At which pressure does the lattice parameter a of SiCO4 (Cmmm) reach 5.8931 Å, within 0.0090 Å? Calculations with rev-vdW-DF2 in VASP 6.6.1 answer this. Runs are possible only at 0, 2, 4 and 8 GPa.

Starting at 0 GPa, the result is 6.0009 Å.

It is known that pressure usually shortens the lattice parameters. As the value so far is too high, 4 GPa is chosen next and yields 5.8947 Å.

With this result inside the tolerance, the search for 5.8931 Å is complete.